## Search over pressure for a target mean nearest-neighbour distance of In3Sb2P (I4/mmm)

For In3Sb2P (I4/mmm), I searched for the pressure that brings the mean nearest-neighbour distance to 2.818 Å ± 0.002 Å. All runs used PBE in VASP. In this setup, runs are possible only at 0, 1, 2 and 3 GPa.

I began with a run at 0 GPa, which gave 2.846 Å. The last value was too high. Because pressure usually brings the atoms closer together, I chose 2 GPa for the next run, and it gave 2.817 Å. The result lies within the tolerance of the target, so no further runs are needed. Interpolating between the runs, exactly 2.818 Å would be reached at about 1.93 GPa.